We look for the biaxial strain in the (0001) plane at which AlCuO2 (P6_3/mmc) has a volume per atom of 9.71 Å³. A result within 0.03 Å³ of this counts as a match. All runs use PBEsol in the unnamed code. It helps to know from the start that runs are possible only at -1.2, 0, +1.2 and +2.4 % and at no setting in between.

We begin at 0 %. This first run gives 9.90 Å³.

Let us use what we know from physics. The current value is too high, and stretching a crystal usually gives it more volume. That points us toward -1.2 %, and the calculation gives 9.71 Å³. This is within the tolerance, so we stop. In total the search needed two runs.